The question is this. At which strain along [001] under uniaxial stress does the volume per atom of ZnCu2GeS4 (I-42m) reach 19.028 Å³, within 0.008 Å³? Calculations with PET-OMat-S in UPET will answer it. Runs are possible at 0, +1, +2 and +3 %, and at no other setting.

At +2 %, the starting point, the value is 19.136 Å³. The current value is too high. We recall that stretching a crystal usually gives it more volume. This points to 0 % as the next setting, and the calculation gives 19.032 Å³. The target of 19.028 Å³ is thus met. The search required two runs.